Search over biaxial strain in the (001) plane for a chosen density of HfNbN2 (Cm)

Using r2SCAN in VASP, I search for the biaxial strain in the (001) plane that gives HfNbN2 (Cm) a density of 11.003 g/cm³, with a tolerance of 0.020 g/cm³. The available settings are -1, 0, +1 and +2 %. I cannot run the calculation at any other value.

I start at 0 %, which gives 11.144 g/cm³. So far the result has been too high. Stretching a crystal usually lowers its density, which is why I chose +2 % for the next run. The result was 10.862 g/cm³.

Drawing a straight line through the last two points, I expect the target at about +1.0 %. The run at +1 %, the nearest setting, gives 11.005 g/cm³. That is within the tolerance, so the search stops here.